# Required share of Si replaced by Sn for a given lattice parameter c of SiO2 (P6_3/mmc)

I want to know at what share of Si replaced by Sn the lattice parameter c of SiO2 (P6_3/mmc) comes to 9.2372 Å, within 0.0900 Å, and I determine this from MACE-MPA-0 calculations run in MACE. Runs are available only at 0, 25, 50, 75 and 100 %.

A first calculation at 75 % yields 10.0742 Å. This is above the target, but one run alone does not show the trend. The second run, at 50 %, gives 9.4274 Å. That step went the right way but not far enough, so I moved on to 0 %. It gives 8.6081 Å. The results at 0 % and 50 % lie on either side of the target, so the next setting is 25 %. It yields 9.1824 Å. That is within tolerance, so I stopped there. If I interpolate between the runs, 9.2372 Å itself would fall at about 30.6 %.